# Candidates with a given maximum zone-centre phonon frequency without LO shift from crystals of two elements

Using PBE+D3(BJ) in CP2K 2026.2, the maximum zone-centre phonon frequency without LO shift is calculated candidate by candidate until one of the 10 crystals of two elements comes within 10.00 cm⁻¹ of 203.75 cm⁻¹. The following table lists the known mean atomic mass of each candidate.

| candidate | structure | mean atomic mass (u) |
|---|---|---|
| HgBr | I4_1/amd | 140.2 |
| CaPb3 | Cu3Au type | 165.4 |
| InS | P6_3/mmc | 73.4 |
| ZnO | P6_422 | 40.7 |
| AlAs | zinc blende | 51.0 |
| InTe | P6_3/mmc | 121.2 |
| Sn2N | I4_1/amd | 83.8 |
| KH | rock salt | 20.1 |
| InSe | P6_3/mmc | 96.9 |
| Li2Se | antifluorite | 31.0 |

Within crystals of two elements, earlier results point to a lower maximum zone-centre phonon frequency without LO shift for those with a higher mean atomic mass, in most cases. This serves as a guide in the search.

First in line is KH, with a maximum zone-centre phonon frequency without LO shift of 494.30 cm⁻¹. The result exceeds the target. Moving to a higher mean atomic mass, the next candidate is InTe (121.2 u), which gives 210.47 cm⁻¹. That makes it the crystal sought, and the search stops after two runs.